### Target mean nearest-neighbour distance of TaNbMo2As4 (Pm): scan over biaxial strain in the (001) plane

Calculations with PET-OMat-S in UPET 0.3.1 were used to find the biaxial strain in the (001) plane giving TaNbMo2As4 (Pm) a mean nearest-neighbour distance of 2.553 Å, within 0.001 Å. No runs were possible between or beyond the listed settings, which were -3.6, -2.4, -1.2 and 0 %.

The search began at 0 %, which gave 2.567 Å.

The result up to this point was too high, and stretching a crystal usually moves its atoms apart. The search therefore went on with -1.2 %, which gave 2.560 Å.

A straight line through the last two runs reached the target at about -2.4 %. The nearest setting available, -2.4 %, gave 2.553 Å.

This was within the tolerance, and the search ended after three runs.

The following table lists the runs in the order they were made.

<table>
<tr><th>strain (%)</th><th>mean nearest-neighbour distance (Å)</th></tr>
<tr><td>0</td><td>2.567</td></tr>
<tr><td>-1.2</td><td>2.560</td></tr>
<tr><td>-2.4</td><td>2.553</td></tr>
</table>